Using GLLB-SC in GPAW 26.7.0, we look for the biaxial strain in the (001) plane that gives BaSrHfTiO6 (Pmm2) a minimum direct gap of 5.106 eV, within 0.010 eV. Before these calculations were made, the structures were relaxed with LDA, a different method. For this question the available settings are -4.5, -3, -1.5 and 0 %, and the answer must be drawn from among them.

At 0 %, the starting point, the result is 5.005 eV.

The first run used a setting at one end of the available range, and its value came out too low. Only the settings on one side of it therefore remain, and the next is −1.5 %, which gives 5.104 eV.

The target of 5.106 eV is thus met within the tolerance, and the search ends.